# Searching crystals of two elements for one with the wanted minimum direct gap

To find a crystal with a minimum direct gap of 4.5 eV (within 0.1 eV) among 10 crystals of two elements, I ran PBEsol+SOC calculations in Elk, one candidate after another. These calculations start from structures relaxed earlier with PBEsol.

Here are the candidates with their mean atomic mass, which we already know:

| candidate | structure | mean atomic mass (u) |
|---|---|---|
| BAs | zinc blende | 42.87 |
| SiC | zinc blende | 20.05 |
| NaI | rock salt | 74.95 |
| Na2Se | antifluorite | 41.65 |
| CdSe | zinc blende | 95.69 |
| BAs | wurtzite | 42.87 |
| BeO | zinc blende | 12.51 |
| SnC | zinc blende | 65.36 |
| BeSe | zinc blende | 43.99 |
| BeTe | zinc blende | 68.31 |

For crystals of two elements, previous results suggest that where the mean atomic mass is higher, the minimum direct gap is mostly smaller. I let that guide the search. NaI was calculated first and gave a minimum direct gap of 3.3 eV. The value falls short, which calls for a lower mean atomic mass. SnC, with 65.36 u, gave 0.8 eV. The result for SnC moved away from the target, against the rule of thumb, so the mean atomic mass is clearly not all that counts. Being below the target, this pointed towards a lower mean atomic mass, so I took SiC next, with a mean atomic mass of 20.05 u, and got 4.5 eV. This crystal fits the target, so no further candidates needed checking.